The question is at which biaxial strain in the (110) plane the density of Ag (fcc) reaches 9.79 g/cm³, within 0.01 g/cm³. We answer it with SevenNet-0 calculations in SevenNet 0.13.0. For this question, only the settings -1.5, -0.75, 0, +0.75 and +1.5 % are open to us in the runs.

Run 1 is made at 0 %. Result: 9.90 g/cm³. Known from physics: stretching a crystal usually lowers its density. With the current value too high, the search moves to +0.75 % and obtains 9.85 g/cm³. The last two runs, joined by a straight line, point to roughly +1.65 %. At +1.5 %, the nearest setting available, the result is 9.79 g/cm³. This lies within the tolerance around the target of 9.79 g/cm³, so the search ends after three runs.